Which of 9 crystals that contain scandium has a longitudinal speed of sound of 5.439 km/s, within 0.200 km/s? To find out, the longitudinal speed of sound is calculated with PET-OMAD-S in UPET for one candidate at a time.

As a starting point, the mean nearest-neighbour distance of each candidate is taken from earlier calculations and shown in the table.

```
candidate	mean nearest-neighbour distance (Å)
MgScAu2 (Heusler)	2.8570
Sc4Cu3Ag (Im-3m)	2.8215
LuScPt2Bi2 (R3m)	2.7933
ScPO4 (I4_1/amd)	1.6489
YSc4InN6 (C2/m)	2.2211
ScZrRu2 (P4/mmm)	2.7652
Sc3Al3Ga2As8 (Cmm2)	2.4919
Sc2CuRu (P4/mmm)	2.7570
Y3ScCu4 (Im-3m)	2.9216
```

Earlier results for crystals that contain scandium show that those with a larger mean nearest-neighbour distance mostly have a lower longitudinal speed of sound. This trend guides the choice of candidates.

A first calculation, for Y3ScCu4, yields a longitudinal speed of sound of 4.485 km/s. The result lies below the target. The next candidate therefore has a smaller mean nearest-neighbour distance, namely Sc2CuRu at 2.7570 Å, and gives 5.326 km/s. The crystal sought is therefore this one, found within the tolerance of the target after two runs.